For VMoGe4 (Cmme), the share of Ge replaced by Si giving a lattice parameter a of 4.53 Å within 0.01 Å is located with PET-OMat-S calculations in UPET. Runs exist for 0, 25, 50, 87.5 and 100 % and for no other setting.

The calculation at 50 % comes first and gives 4.59 Å. The result is above the target. To find the direction, a second run is made at 0 %, which gives 4.68 Å. From a straight line through the last two results, the target lies at about 83 %. We run at 87.5 %, the nearest setting available, and obtain 4.53 Å. The target of 4.53 Å is thus met within tolerance, after three runs.